Tuning the maximum zone-centre phonon frequency without LO shift of Al4Sb2AsP (Pm) by pressure

This search concerned the pressure needed for Al4Sb2AsP (Pm) to reach a maximum zone-centre phonon frequency without LO shift of 404 cm⁻¹, within 2 cm⁻¹. The maximum zone-centre phonon frequency without LO shift was calculated with PBE, using VASP. Runs were possible at 0, 1.5, 3 and 4.5 GPa and at no intermediate or further settings.

A first run was made at 0 GPa and gave 394 cm⁻¹. Since the first run was at the limit of the range and gave too low a value, every remaining candidate lay on one side of it. The following run used 1.5 GPa and returned 405 cm⁻¹. This was within the tolerance, and the search ended there.